## Selection from crystals of space group P3m1 by minimum direct gap

We search 10 crystals of space group P3m1 for one with a minimum direct gap of 3.231 eV to within 0.100 eV, computing each candidate in turn with rSCAN in VASP. The crystal structures were relaxed beforehand with r2SCAN. Known values of mean atomic mass for the candidates are as follows.

<table>
<tr><th>candidate</th><th>mean atomic mass (u)</th></tr>
<tr><td>Ga3AlN4</td><td>37</td></tr>
<tr><td>AlIn2P3</td><td>58</td></tr>
<tr><td>AlIn2Sb3</td><td>104</td></tr>
<tr><td>Mg2ZnCdSe4</td><td>68</td></tr>
<tr><td>KMgBiH6</td><td>31</td></tr>
<tr><td>Ga3AlAs4</td><td>67</td></tr>
<tr><td>Al3Ga3Sb5As</td><td>81</td></tr>
<tr><td>Zn2BeS3</td><td>39</td></tr>
<tr><td>Mg2ZnCdTe4</td><td>92</td></tr>
<tr><td>AlIn2As3</td><td>80</td></tr>
</table>

Among crystals of space group P3m1, previous calculations indicate that those with a higher mean atomic mass tend to have a smaller minimum direct gap. The search uses this trend.

1. Starting with Mg2ZnCdSe4, we obtain a minimum direct gap of 1.832 eV.
2. This is too low, so a crystal with a lower mean atomic mass follows: Ga3AlN4, with 37 u. It gives 2.780 eV.
3. The result falls short of the target. We turn to KMgBiH6, whose mean atomic mass is lower at 31 u, and obtain 3.248 eV.

No further candidates need to be examined, since this crystal meets the tolerance.